This search covers 9 crystals that contain zinc. The goal is a formation energy of −0.57 eV/atom, within 0.02 eV/atom. Candidates are calculated one at a time with PBE in VASP.

We start from known values. The table shows the mean nearest-neighbour distance of each candidate, taken from earlier calculations.

| candidate | structure | mean nearest-neighbour distance (Å) |
|---|---|---|
| MgZn2CdTe3Se | Pm | 2.642 |
| LiNbZnO4 | P4_322 | 1.934 |
| Mg3ZnSe4 | Cm | 2.540 |
| Zn2Cd2SeS3 | Pm | 2.444 |
| Mg2ZnHgTe4 | R3m | 2.777 |
| Mg2Zn4Se5S | P3m1 | 2.477 |
| MnZn3 | R-3m | 2.673 |
| ZnCd3Te2SeS | Pmm2 | 2.602 |
| ZnCd3TeSe2S | Pm | 2.559 |

Among crystals that contain zinc, a larger mean nearest-neighbour distance mostly goes with a higher formation energy. This is known from earlier results. It guides the choice of candidates. The first calculation is for LiNbZnO4. It gives −2.22 eV/atom. This is too low. So we pick a crystal with a larger mean nearest-neighbour distance: ZnCd3TeSe2S, with 2.559 Å. It gives −0.58 eV/atom. The result is close enough to the target. This crystal is the answer.